To find which of 10 crystals that contain zinc has a minimum direct gap of 2.6 eV within 0.1 eV, candidates are calculated singly with r2SCAN in GPAW.

Below is the volume per atom of each candidate, taken from earlier calculations.

```
candidate           volume per atom (Å³)
MgZnO2 (Cmmm)                      12.34
HgZnTe2 (P3m1)                     31.76
ZnCd3Te4 (P-43m)                   33.19
Mg2ZnCdSeS3 (Cm)                   23.27
CaZn2Sb2 (P-3m1)                   25.43
Na2ZnSiO4 (Pc)                     12.56
CsZn4AsP2 (P4/mmm)                 22.05
MgZnCd4S6 (P3m1)                   23.88
CaZnO2 (R3m)                       14.60
Mg3ZnS4 (Pm-3m)                    17.28
```

For crystals that contain zinc, earlier results link the volume per atom to the minimum direct gap: where the volume per atom is larger, the minimum direct gap is mostly smaller. The choice of candidates follows this.

1. The search starts with CaZn2Sb2, which gives 0.1 eV.
2. Too low, so the search moves to a smaller volume per atom. MgZnO2, with 12.34 Å³, gives 2.6 eV.

This crystal meets the target of 2.6 eV, so the search stops here.